### MgMn2O4 (Fddd): setting the mean nearest-neighbour distance by varying the biaxial strain in the (001) plane

For MgMn2O4 (Fddd), the biaxial strain in the (001) plane is sought at which the mean nearest-neighbour distance comes to 1.9223 Å (within 0.0020 Å). Calculations with PBEsol in VASP were used for this. The available settings are limited to 0, +1.5, +3 and +4.5 %.

At 0 %, a value of 1.9126 Å is obtained.

The value so far is too low. Since stretching a crystal usually moves its atoms apart, the next run uses +1.5 %, which gives 1.9228 Å.

With this, the tolerance is satisfied and the search was stopped.